### Matching a set mean nearest-neighbour distance within crystals that contain silicon

One candidate at a time, calculations with LDA in SIESTA determine the mean nearest-neighbour distance until one of 14 crystals that contain silicon gives 2.381 Å within 0.030 Å. Below, the table shows the mean atomic mass of each candidate, available beforehand.

```
candidate	structure	mean atomic mass (u)
CoNi3RuSi10	Imm2	41.1
Zr2TiVSi4	Pmm2	49.2
PtSi	Pnma	111.6
Hg3Os4Si3	C2/m	144.7
CoNiSi2	P2_1	43.4
Ru3Mo3SiGe2	P-6	84.9
TiSiC2	P3m1	25.0
SiSbBr	P3m1	76.6
Zr2SiGeO8	I-4	34.3
Ni2SiGe	Pmn2_1	54.5
Ti3TaSi3Ge	Pm	60.2
Si7Sn	P-43m	39.4
Si7Sn	P-4m2	39.4
Si3C5	P-43m	18.0
```

In earlier results for crystals that contain silicon, the mean nearest-neighbour distance is mostly larger when the mean atomic mass is higher. The candidates are chosen with this in mind. Hg3Os4Si3 comes first and gives 2.516 Å. The result exceeds the target. The search moves to a lower mean atomic mass and takes PtSi (111.6 u), which gives 2.419 Å. By a linear estimate, the target corresponds to a mean atomic mass of about 98.6 u. Of the candidates left, Ru3Mo3SiGe2 with 84.9 u comes closest and returns 2.450 Å. With Ru3Mo3SiGe2, the result drifts away from the target, so the rule based on the mean atomic mass does not hold here. Since the value lies above the target, the search picks SiSbBr, whose mean atomic mass of 76.6 u is lower. It gives 2.711 Å. The step to SiSbBr goes the wrong way despite the rule of thumb. The mean atomic mass guides the search only roughly. Since the value lies above the target, the search picks Si7Sn (P-43m), whose mean atomic mass of 39.4 u is lower. It gives 2.389 Å. The search ends here, after five runs, with this crystal as the answer.